To find the pressure that gives MgZn5O6 (R3) a lattice parameter c of 15.7354 Å (within 0.0100 Å), I ran SIESTA with optB88-vdW at several settings. Keep in mind that the settings are limited to 0, 2, 4 and 6 GPa.

I began with a run at 0 GPa. It came out at 15.7587 Å. So far the value is too high. Since pressure usually shortens the lattice parameters, the next setting should be 2 GPa. It gives 15.6940 Å. I could not reach 15.7354 Å. The neighbouring settings 0 GPa and 2 GPa bracket it, but both results are outside the tolerance. 0 GPa is closest, with 15.7587 Å. A straight line between them crosses the target near 0.7 GPa.